Our target is a density of 4.761 g/cm³ for MgZn3O4 (Cm), with a tolerance of 0.007 g/cm³. The setting we vary is the biaxial strain in the (001) plane, and each run uses CHGNet 0.3.0+D3(BJ) in the chgnet package. The available settings are 0, +1.5, +3 and +4.5 %. Calculations at any other setting cannot be requested.

The first run, at 0 %, gives 4.899 g/cm³.
So far the result is too high, and stretching a crystal usually lowers its density. The search therefore moves to +1.5 %, on the side that corrects this, and obtains 4.846 g/cm³.
Drawing a straight line through the last two results, we expect the target near +3.9 %. We run the closest available setting, +4.5 %, and get 4.766 g/cm³.
This meets the target within the tolerance, and the search is complete after three runs.